The workflow varies the volume per atom for Ru (Pm-3m). It stops when the calculated pressure is within 0.9 GPa of -6.7 GPa. All runs use RPBE in the unnamed plane-wave code. Only the settings 16.129, 16.774, 17.419 and 18.064 Å³ are available for runs.

At 17.419 Å³, the first run gives -13.0 GPa. The value so far is too low. Since a smaller volume means a higher pressure, the next setting is taken from the side this points to. That setting is 16.129 Å³. It gives 0.0 GPa. The linear estimate through the two latest points is 16.79 Å³. Rounded to an available setting, this is 16.774 Å³. The calculation there gives -7.2 GPa. The target of -6.7 GPa is reached within the tolerance. The search stops after three runs.